Here we search for one setting. What pressure brings the lattice parameter a of Ba2TiSnO6 (Fm-3m) to 8.0933 Å? We accept any result within 0.0060 Å. The runs use GPAW 26.7.0 with r2SCAN. Keep in mind that we cannot pick any setting we like. Runs exist for 0, 3, 6 and 9 GPa and nothing else.

We start at 0 GPa. The result is 8.1357 Å. We are too high at the moment. Recall that pressure usually shortens the lattice parameters. This points us to 6 GPa, which gives 8.0467 Å. From a straight line through the last two results, we expect the target near 2.9 GPa. The nearest setting on offer is 3 GPa. There we get 8.0894 Å. This is within the tolerance, and the search ends. In total we made three runs.